Which of these 11 crystals that contain magnesium has an elastic constant C11 of 128 GPa, within 10 GPa? The elastic constant C11 is calculated with PBE in the unnamed plane-wave code, one candidate at a time. For each candidate, the mean nearest-neighbour distance is known from earlier calculations:

| candidate | mean nearest-neighbour distance (Å) |
|---|---|
| MgZnSeS (P3m1) | 2.4540 |
| MgZn4S5 (R3m) | 2.3651 |
| MgSiO3 (R-3) | 1.8299 |
| MgCuO3 (R-3) | 1.9612 |
| Ca3Mg2 (P4/mbm) | 3.3415 |
| MgBe3Te2S2 (R3m) | 2.3082 |
| MgZnSiGeO6 (R3) | 1.8635 |
| Sr3MgNb2O9 (P-3m1) | 2.1448 |
| Mg4Ti2SiGeO12 (R3) | 1.8954 |
| Mg3SnO (Pm-3m) | 2.3778 |
| MgZn3O4 (P3m1) | 1.9967 |

Among crystals that contain magnesium, a larger mean nearest-neighbour distance has mostly gone with a lower elastic constant C11 in earlier results. That is a useful guide for picking the next candidate.

Starting with MgZn3O4, the calculation gives 189 GPa. Too high. Moving to a larger mean nearest-neighbour distance, the next choice is Sr3MgNb2O9 (2.1448 Å), which yields 244 GPa. With Sr3MgNb2O9, the result went the wrong way. The mean nearest-neighbour distance alone does not decide the outcome, and the search carries on. Since the result is above the target, a crystal with a larger mean nearest-neighbour distance comes next. Mg3SnO, at 2.3778 Å, gives 122 GPa. That matches 128 GPa within the tolerance, so this crystal is the one sought, found after three runs.